## Search among crystals that contain phosphorus for a target shear modulus

The aim of this search is a shear modulus of 28 GPa within 1 GPa among 10 crystals that contain phosphorus. The shear modulus of each candidate was calculated individually with PET-OMAD-S in UPET. Each candidate's formation energy was already available from earlier calculations. I list them here.

| candidate | formation energy (eV/atom) |
|---|---|
| Ga2AsP (Pmn2_1) | −0.35 |
| Zn4PC4N7 (P1) | −0.01 |
| Ga2In3Sb4P (R3m) | −0.10 |
| InBP2 (R3m) | 0.12 |
| In4SbAs2P (Pmm2) | −0.15 |
| Al3Ga3Sb2As3P (Cm) | −0.29 |
| Al5Sb4P (R3m) | −0.16 |
| YCuAsP (P4/nmm) | −0.96 |
| In4SbAsP2 (Cm) | −0.15 |
| TaNbP2 (R-3m) | −0.59 |

In earlier results for crystals that contain phosphorus, the ones whose formation energy is higher mostly have a shear modulus that is lower. This trend, which I apply only within crystals that contain phosphorus, guided the choice.

Starting with Al3Ga3Sb2As3P, I obtain 35 GPa. Because this is too high, I picked In4SbAs2P next, with a higher formation energy (−0.15 eV/atom). The calculation yields 24 GPa. A straight line through the last two results puts the target at a formation energy of about −0.20 eV/atom. Of the remaining candidates, Al5Sb4P comes nearest (−0.16 eV/atom), and it gives 28 GPa. That is within the tolerance of the target, and I stopped the search at this crystal.